Determination of the biaxial strain in the (001) plane yielding a specified maximum zone-centre phonon frequency without LO shift for SiGe (zinc blende)

For SiGe (zinc blende), the biaxial strain in the (001) plane that brings the maximum zone-centre phonon frequency without LO shift to 389.85 cm⁻¹ within 0.60 cm⁻¹ was sought through calculations with PBE in VASP. Results can be obtained at -0.75, 0, +0.75 and +1.5 %, and at no other settings.

At 0 %, the first calculation yielded 397.54 cm⁻¹. As the value was too high and the direction of change was not yet known, a second run was made at +1.5 %. It gave 390.04 cm⁻¹. The value agrees with the target of 389.85 cm⁻¹ within the tolerance, and the search was therefore stopped after two runs.